The goal here is to find the pressure at which CaCN2 (R-3m) has a mean nearest-neighbour distance of 1.527 Å, within 0.003 Å. We answer this with PBEsol, using Quantum ESPRESSO. The set of allowed settings is limited to 0, 5, 10 and 20 GPa.

The first run, at 0 GPa, gives 1.536 Å. At this point the value is too high. It is known that pressure usually brings the atoms closer together, so the search moves to 10 GPa. The result there is 1.505 Å. The last two runs define a straight line, which crosses the target at about 2.9 GPa. At 5 GPa, the nearest available setting, the result is 1.519 Å. No available setting meets the tolerance. The neighbouring settings 0 GPa and 5 GPa give results on either side of 1.527 Å, and of these 5 GPa comes closest with 1.519 Å. Interpolating linearly between them, the target would be reached at about 2.6 GPa.